Sought here is a crystal among 9 crystals that contain sulfur with a volume per atom of 18.099 Å³, within 0.400 Å³. Values come from r2SCAN in VASP, one candidate at a time.

The table below lists the mean atomic mass of each candidate, which is already known.

| candidate | mean atomic mass (u) |
|---|---|
| Mg4CdSe2S3 (R3m) | 46.4 |
| Cd6TeSe4S (Cm) | 95.8 |
| AlAgSeS (Cc) | 61.5 |
| Ti5S8 (C2/m) | 38.1 |
| CsCu3S2 (P-3m1) | 64.6 |
| HgPb5Se2S4 (P-6m2) | 126.9 |
| KAuH2S2 (Pm) | 50.4 |
| Sr6Si2SO (C2/m) | 63.0 |
| HfTiS4 (Pc) | 59.1 |

Earlier results for crystals that contain sulfur show that those with a higher mean atomic mass mostly have a larger volume per atom. This guides the choice.

1. The first candidate is HgPb5Se2S4, and its volume per atom comes out as 32.546 Å³.
2. That is too high, so a crystal with a lower mean atomic mass is next: KAuH2S2, whose mean atomic mass is 50.4 u. It gives 19.888 Å³.
3. Drawing a straight line through the last two points suggests a mean atomic mass of roughly 39.6 u, so Ti5S8 (38.1 u) is next. It gives 18.139 Å³.

The search ends here, after three runs: this crystal meets the target, 18.099 Å³.